Locating the biaxial strain in the (111) plane that yields a desired mean nearest-neighbour distance for Li3ClO (Pm-3m)

We determine the biaxial strain in the (111) plane at which Li3ClO (Pm-3m) attains a mean nearest-neighbour distance of 2.0915 Å to within 0.0010 Å, using PBEsol in Quantum ESPRESSO 7.5. Runs can be carried out only at 0, +0.75, +1.5 and +2.25 %, with no intermediate settings.

Starting from 0 %, the calculation gives 2.0793 Å. +0.75 % is chosen next because the value is too low and stretching a crystal usually moves its atoms apart. This run gives 2.0855 Å.

A linear estimate from the last two points places the target near +1.48 %. We run the closest setting, +1.5 %, and obtain 2.0921 Å. The search is complete after three runs, since this value matches the target within the tolerance.